Finding a target band gap among crystals of space group R3c that contain oxygen

This search looked among 8 crystals of space group R3c that contain oxygen for one with a band gap of 3.51 eV, within 0.08 eV. Candidates were calculated one after another using PBEsol in FLEUR MaX-R8.1. The structures used here had first been relaxed with PBE. The mean atomic mass was available for all candidates before the search and is shown in the following table.

<table>
<tr><th>candidate</th><th>mean atomic mass (u)</th></tr>
<tr><td>GaBiO3</td><td>65</td></tr>
<tr><td>ScAlO3</td><td>24</td></tr>
<tr><td>BiFeO3</td><td>63</td></tr>
<tr><td>AlInO3</td><td>38</td></tr>
<tr><td>LiNbO3</td><td>30</td></tr>
<tr><td>ZrMnO3</td><td>39</td></tr>
<tr><td>ScGaO3</td><td>33</td></tr>
<tr><td>ScInO3</td><td>42</td></tr>
</table>

For crystals of space group R3c that contain oxygen, earlier results indicated that the band gap is mostly smaller where the mean atomic mass is higher. This was used to pick candidates.

The first candidate was ScInO3, with a band gap of 2.63 eV. The value fell short of the target, so the search moved to a lower mean atomic mass, taking LiNbO3 (30 u). It gave 3.49 eV. The search ended here, since this crystal was the one being looked for.